Which of these 10 films with (101) faces comes to a work function of 4.828 eV, within 0.040 eV? Each is calculated in turn with PBE using Quantum ESPRESSO 7.5.

The table lists the mean nearest-neighbour distance of every candidate, taken from earlier calculations.

\begin{tabular}{lrrr}
\hline
candidate & crystal structure & film & mean nearest-neighbour distance (Å) \\
\hline
CuO(101) & P4\_2/mmc & 5.1 Å & 1.86 \\
SrCo2As2(101) & I4/mmm & 11.3 Å & 2.46 \\
Ti2Ag(101) & I4/mmm & 11.4 Å & 2.78 \\
Ni2B(101) & I4/mcm & 8.1 Å & 2.05 \\
CuRh2(101) & I4/mcm & 3.7 Å & 2.51 \\
MoGe2(101) & I4/mmm & 6.2 Å & 2.65 \\
In2Ni(101) & I4/mcm & 4.2 Å & 2.64 \\
AlPt(101) & P4/mmm & 12.8 Å & 2.61 \\
Al2Cu(101) & I4/mcm & 3.8 Å & 2.48 \\
NiRu(101) & P4/mmm & 6.4 Å & 2.54 \\
\hline
\end{tabular}

For films with (101) faces, previous calculations show a trend: as the mean nearest-neighbour distance rises, the work function mostly falls. A larger mean nearest-neighbour distance therefore suggests a smaller work function. We begin with CuRh2(101). Its work function comes out as 4.772 eV. The last value is too low. A smaller mean nearest-neighbour distance points to SrCo2As2(101), at 2.46 Å, which gives 4.234 eV. The calculation for SrCo2As2(101) moved away from the target. The mean nearest-neighbour distance is therefore not the only guide, but the search goes on. Since the value falls short of the target, Ni2B(101) follows, with a smaller mean nearest-neighbour distance of 2.05 Å. It yields 4.835 eV. This crystal is therefore the one sought, and the search ends after three runs.